Screening crystals that contain bromine by minimum direct gap

12 crystals that contain bromine are candidates. Target minimum direct gap: 5.884 eV, within 0.200 eV. Each is calculated in turn with G0W0@PBE in ABINIT 10.8.3. Geometries come from an earlier relaxation with PBEsol.

The candidates, with mean atomic mass as already known:

```
candidate           mean atomic mass (u)
K2BrCl (P4/mmm)                    48.39
CsSnI2Br (P4/mmm)                 117.06
CsKBr2 (P-3m1)                     82.95
CsPbBrCl2 (P4/mmm)                 98.18
NaInBrCl (P4mm)                    63.29
MgBr2 (rutile)                     61.37
CsRbIBr (P4/mmm)                  106.30
CuBr (rock salt)                   71.72
CsGeI2Br (Cm)                     107.85
RbBr (P6_3/mmc)                    82.69
CsGeI2Br (Pmmm)                   107.85
CsKIBr (P4mm)                      94.70
```

Among crystals that contain bromine, a higher mean atomic mass has mostly gone with a smaller minimum direct gap in earlier results. The choice follows this.

Start with CsKBr2. Its minimum direct gap is 6.651 eV. To bring the result down, CsKIBr was tried, having a higher mean atomic mass of 94.70 u. It gives 6.213 eV. By a straight line through the last two points, the target lies near 103.53 u in mean atomic mass. CsRbIBr (106.30 u) is nearest and gives 6.009 eV. That meets the target. The search ends with this crystal after three runs.